Finding a target volume per atom for AlGaInN3 (P3m1) by varying the biaxial strain in the (0001) plane

Here we search for the biaxial strain in the (0001) plane that gives AlGaInN3 (P3m1) a volume per atom of 12.02 Å³, with a tolerance of 0.03 Å³, by running PET-MAD-S 1.6+D3(BJ) calculations in UPET. Runs are available at -1.5, -0.75, 0, +0.75 and +1.5 % and at no other settings.

The first run, at 0 %, gives 12.27 Å³. A value that is too high can be corrected with some basic physics: stretching a crystal usually gives it more volume. So we move to -0.75 %. This gives 12.14 Å³. A linear estimate from the last two runs points to about -1.44 %. The nearest setting available is -1.5 %, and there the result is 12.01 Å³. That result is close enough to 12.02 Å³, and we can stop.